# Tuning the lattice parameter c of BeAl (WC type) by pressure

This section determines the pressure at which the lattice parameter c of BeAl (WC type) reaches 3.8834 Å, within 0.0040 Å, using LDA calculations in GPAW. Calculations are available only at the settings 0, 2, 4, 6 and 8 GPa.

The first run, at 0 GPa, gives 3.9396 Å. The value obtained so far is too high. Since pressure usually shortens the lattice parameters, the next run uses 2 GPa, which gives 3.9165 Å. A linear estimate from the last two results places the target near 4.9 GPa. The closest setting available, 4 GPa, yields 3.8981 Å. A straight line through the last two runs reaches the target at about 5.6 GPa. The nearest available setting is 6 GPa, which gives 3.8854 Å. This satisfies the tolerance, which concludes the search.